# Finding the biaxial strain in the (0001) plane that gives KZnP (P6_3/mmc) a target maximum zone-centre phonon frequency without LO shift

You vary the biaxial strain in the (0001) plane for KZnP (P6_3/mmc) until its maximum zone-centre phonon frequency without LO shift comes to 294 cm⁻¹ within 2 cm⁻¹. The calculations run in Quantum ESPRESSO with PBE. Only the settings -1, 0, +1 and +2 % are available for runs.

A first calculation at 0 % gives 310 cm⁻¹. This lies too high. To learn which way the value moves, a second run at -1 % follows, giving 327 cm⁻¹.

A linear estimate from the last two runs points to about +0.9 %. You take the closest setting, +1 %, and get 294 cm⁻¹. This lies within the tolerance, so the search stops.